Finding a crystal with a chosen ionisation energy among films that contain oxygen

Out of 13 films that contain oxygen, I looked for one with an ionisation energy of 5.543 eV, within 0.100 eV. Each candidate was calculated in turn using PBE in Quantum ESPRESSO.

Values of the band gap from earlier calculations are available for all the candidates and are listed in the table.

| candidate | crystal structure | film | band gap (eV) |
|---|---|---|---|
| LiNbO3(10-11) | R-3 | 17.3 Å | 3.72 |
| ZrTiO4(100) | I-4m2 | 3.9 Å | 3.57 |
| ZnO(100) | P4_2/mnm | 11.2 Å | 1.02 |
| YTaO4(100) | I-4m2 | 6.0 Å | 1.75 |
| HfGeO4(001) | I4_1/a | 10.6 Å | 3.49 |
| SnSiO4(110) | C222_1 | 10.5 Å | 2.43 |
| HfO2(001) | I4_1/amd | 10.6 Å | 3.67 |
| TiO2(100) | P4_2/mnm | 4.6 Å | 3.20 |
| Ga2O3(0001) | R-3c | 4.5 Å | 2.29 |
| AlInCu2O4(11-20) | P-3m1 | 6.2 Å | 0.47 |
| BaSeO4(100) | Pnma | 9.2 Å | 3.57 |
| TaNbO5(100) | Pmn2_1 | 7.7 Å | 2.50 |
| Na2ZnGeO4(010) | C2/m | 7.6 Å | 1.33 |

Previous results indicate that, for films that contain oxygen, those with a larger band gap tend to have a higher ionisation energy as well. I used this to select the candidates.

I began with BaSeO4(100), which gives 5.757 eV. Since the result is too high, I moved to HfGeO4(001), whose band gap is smaller at 3.49 eV, and this gives 7.546 eV. For HfGeO4(001) the value went the wrong way, which shows that the band gap does not decide everything. The search carries on from here. Since the result is too high, I moved to YTaO4(100), whose band gap is smaller at 1.75 eV, and this gives 5.575 eV. This is close enough to 5.543 eV to meet the tolerance, so this crystal is the one that was wanted.